### Searching single layers for a wanted effective hole mass

Goal: an effective hole mass of 0.409 mₑ, within 0.050 mₑ, among 8 single layers. Method: GLLB-SC in GPAW, applied to one candidate after another. Before these calculations, all structures had been relaxed with r2SCAN+rVV10.

For each candidate, earlier calculations provide the minimum direct gap. These values are collected below.

```json
[
  {"candidate": "WTe2", "minimum direct gap (eV)": 1.5},
  {"candidate": "GeO", "minimum direct gap (eV)": 4.6},
  {"candidate": "PbO", "minimum direct gap (eV)": 5.1},
  {"candidate": "MoO3", "minimum direct gap (eV)": 4.3},
  {"candidate": "SnO", "minimum direct gap (eV)": 4.6},
  {"candidate": "SnPS3", "minimum direct gap (eV)": 3.2},
  {"candidate": "MoTe2", "minimum direct gap (eV)": 1.5},
  {"candidate": "BN", "minimum direct gap (eV)": 7.9}
]
```

Among single layers, a larger minimum direct gap mostly goes with a larger effective hole mass. Earlier results show this. It guides which candidate to try next. Starting with SnPS3, we obtain 0.533 mₑ. Too high. The next choice is WTe2, whose minimum direct gap is smaller, at 1.5 eV. Its result is 0.385 mₑ. This is the crystal we wanted. No further candidates are needed.